The aim was to find which of 12 elemental crystals has a maximum zone-centre phonon frequency without LO shift of 538.10 cm⁻¹, within 10.00 cm⁻¹. Candidates were calculated one after another using Tersoff in LAMMPS.

The table below lists the bulk modulus of each candidate, taken from earlier calculations.

```
candidate	structure	bulk modulus (GPa)
Si	Cmcm	83.32
Si	Ia-3	95.72
Ge	Ia-3	72.21
Si	P6_3/mmc	97.81
Ge	I4/mmm	68.46
Ge	P4_32_12	33.26
Si	I4/mmm	89.14
Si	diamond	97.78
Ge	Cmcm	62.63
Si	R-3	91.18
Ge	diamond	75.85
Ge	P6_3/mmc	75.79
```

For elemental crystals, earlier results indicate that the maximum zone-centre phonon frequency without LO shift is mostly higher where the bulk modulus is higher. The choice of candidates follows this trend.

1. For the first candidate, Ge (Cmcm), the maximum zone-centre phonon frequency without LO shift came out as 318.69 cm⁻¹.
2. The last result fell short of the target. We therefore moved to a higher bulk modulus and calculated Si (diamond) (97.78 GPa), obtaining 536.03 cm⁻¹.

It is therefore the crystal that was looked for. The search required two runs.